On the strain along [11-20] under uniaxial stress required for a prescribed band gap of ZnSe (P6_3mc)

For ZnSe (P6_3mc), the strain along [11-20] under uniaxial stress is sought that yields a band gap of 2.907 eV, with a tolerance of 0.005 eV. Answers are obtained from HISS calculations carried out with the unnamed code. Prior to these calculations, all structures had been relaxed using PBEsol. The set of settings at which runs were possible comprises -2.4, -1.6, -0.8 and 0 % and no others.

We begin at 0 %, which gives 2.962 eV. A result that is too high at the outermost setting leaves only one direction open. The subsequent run therefore used -0.8 %, for which the value was 2.937 eV. A linear estimate from the last two runs gives about -1.76 %. The nearest setting that can be used is -1.6 %, yielding 2.906 eV. This falls within the tolerance, and the search is accordingly concluded.